Which of 13 point defects in crystals that contain germanium has a defect formation energy of 1.90 eV, within 0.08 eV? We calculate the defect formation energy candidate by candidate with rev-vdW-DF2 in Quantum ESPRESSO.

For each candidate, the maximum shift of a host atom is known from earlier calculations. The table lists these values.

```
candidate,crystal structure,defect,max. shift of a host atom (Å)
Ge2SeS,Pmn2_1,"Se-on-S antisite, cell of 32 atoms",0.088
GeBiSb3Te7,P3m1,"Sb vacancy (site 3 of 3), cell of 35 atoms",0.224
Ge2SnTe2Se,P3m1,"Ge vacancy (next to 3 Se and 3 Te), cell of 23 atoms",0.513
GeBi2Sb2Te7,P-3m1,"Sb-on-Bi antisite, cell of 36 atoms",0.063
GeBiSbTe4,R3m,"Bi vacancy, cell of 27 atoms",0.323
GeBi2Te2Se2,R3m,"Se-on-Bi antisite (site 1 of 2), cell of 28 atoms",0.206
GaGe2SbTe5,P3m1,"Ge-on-Ga antisite, cell of 36 atoms",0.054
GeBi3SbTe7,P3m1,"Te vacancy (site 3 of 7), cell of 35 atoms",0.249
Ge2Sb2Te5,P-3m1,"Te vacancy (next to 6 Ge), cell of 35 atoms",0.167
GeBiSbSe4,R3m,"Se vacancy (next to 3 Sb), cell of 27 atoms",0.132
YGe2SbTe5,P3m1,"Te vacancy (next to 3 Ge and 3 Sb), cell of 35 atoms",0.315
ScGe2SbTe5,P3m1,"Sb-on-Ge antisite (site 2 of 2), cell of 36 atoms",0.151
GeSe,R3m,"Ge-on-Se antisite, cell of 32 atoms",0.092
```

Among point defects in crystals that contain germanium, a larger maximum shift of a host atom mostly goes with a higher defect formation energy, according to earlier results. We use this to pick the next candidate.

The search opens with the Ge-on-Ga antisite in GaGe2SbTe5. Its defect formation energy is 0.22 eV.

To raise the result, we pick the Bi vacancy in GeBiSbTe4, whose maximum shift of a host atom is larger at 0.323 Å. The calculation gives 1.95 eV.

The result lies within the tolerance. We take this crystal as the answer and end the search.